Finding the pressure that gives HC5SIO (P2_1/c) the wanted minimum direct gap

At which pressure does the minimum direct gap of HC5SIO (P2_1/c) reach 0.40 eV, within 0.01 eV? Calculations with LDA in Quantum ESPRESSO are used to find out. The structures used here are those obtained by relaxation with r2SCAN+D3(BJ). The accessible settings are limited to 0, 1.5, 3, 4.5 and 6 GPa.

The first run, at 0 GPa, gives 0.96 eV. A value too high at the extreme setting leaves settings on one side only. Of these, 3 GPa comes next. Its result is 0.51 eV.

The value moved toward the target without reaching it, so the search continues to 4.5 GPa. There the result is 0.43 eV. The direction was right and the step too short. At 6 GPa, further on, the value is 0.40 eV. This is within the tolerance, and the search ends.